# Target distance to the site's neighbours for PdPtSi2 (P2_1/m): search over the share of Si replaced by Ge

The question is at which share of Si replaced by Ge the distance to the site's neighbours of PdPtSi2 (P2_1/m) reaches 2.6567 Å, within 0.0004 Å. It is answered by r2SCAN calculations in VASP. The runs are restricted to 0, 6.25, 12.5 and 25 %.

At 6.25 %, a value of 2.6556 Å is found in the first run. Too low a value is found, but one run does not show the direction. A second run at 25 % gives 2.6610 Å.

The last two runs are joined by a straight line, which meets the target at about 10.1 %. The nearest setting, 12.5 %, gives 2.6567 Å. The result lies close enough to the target, and no further runs are needed. In total, three runs were made.

The runs are summarised below in the order in which they were made.

| share replaced (%) | mean distance to neighbours (Å) |
|---|---|
| 6.25 | 2.6556 |
| 25 | 2.6610 |
| 12.5 | 2.6567 |